Tuning the volume per atom of Si8Ge3C (Cm) through the strain along [100] under uniaxial stress

To find the strain along [100] under uniaxial stress at which Si8Ge3C (Cm) attains a volume per atom of 19.300 Å³, within 0.020 Å³, we performed a series of PBEsol calculations with VASP. Since runs are possible only at -4.5, -3, -1.5 and 0 %, the answer is restricted to these values.

We began at −3 %, where the calculation yields 19.460 Å³.

It is known that stretching a crystal usually gives it more volume. As the current result was too high, this pointed to −4.5 % as the next setting, and the run there gave 19.309 Å³.

The result is thus within the tolerance, and the search concluded after two runs in total.